Volume per atom of TaNbCN (P3m1) as a function of biaxial strain in the (10-10) plane

Calculations with PBEsol in the unnamed plane-wave code are used to identify the biaxial strain in the (10-10) plane that brings the volume per atom of TaNbCN (P3m1) to 13.300 Å³, within 0.010 Å³. Calculations can be performed only at the following settings: -3.6, -2.4, -1.2 and 0 %.

The first run, at -2.4 %, gives 13.168 Å³. The result so far is too low. The relation that stretching a crystal usually gives it more volume determines the side on which the search continues, and the calculation at -1.2 % yields 13.225 Å³. A straight line fitted to the last two values meets the target at approximately +0.4 %. The run at 0 %, the setting closest to this estimate, returns 13.302 Å³. This value lies within the tolerance, and the search concludes.

All of the runs are collected below, in the sequence in which they were made.

| strain (%) | volume per atom (Å³) |
|---|---|
| -2.4 | 13.168 |
| -1.2 | 13.225 |
| 0 | 13.302 |